**Search among crystals that contain niobium for a specified value of the band gap**

The task is to identify which of 8 crystals that contain niobium has a band gap of 2.50 eV within 0.10 eV. Candidates are calculated one after another with LDA+U, using GPAW 26.7.0. Structural relaxation was carried out with PBEsol before the calculations reported here. The following table gives the known mean atomic mass of each candidate.

| candidate | mean atomic mass (u) |
|---|---|
| Ba2NbFeO6 (P4/mmm) | 51.9 |
| NbTeF2 (P4/mmm) | 64.6 |
| TaNbO5 (I4mm) | 50.6 |
| K2Li8NbSbO10 (P1) | 23.1 |
| Nb2O5 (I4/mmm) | 38.0 |
| K2Li8TaNbO10 (P1) | 25.8 |
| TiNb2WO8 (Pm) | 45.5 |
| K2Li8NbVO10 (P1) | 19.9 |

Earlier results for crystals that contain niobium show that those with a higher mean atomic mass mostly have a smaller band gap. This was used to guide the choice of candidates. A first calculation is performed for NbTeF2 and yields a band gap of 0.00 eV. Since the value is too low, the search moves to a lower mean atomic mass. For Nb2O5, with 38.0 u, 0.74 eV is obtained. A crystal with a lower mean atomic mass is required because the result lies below the target. K2Li8NbVO10, with a mean atomic mass of 19.9 u, is calculated next and gives 2.52 eV. This is within the tolerance of the target, 2.50 eV, and this crystal is therefore identified as the one sought. The search ended after three runs.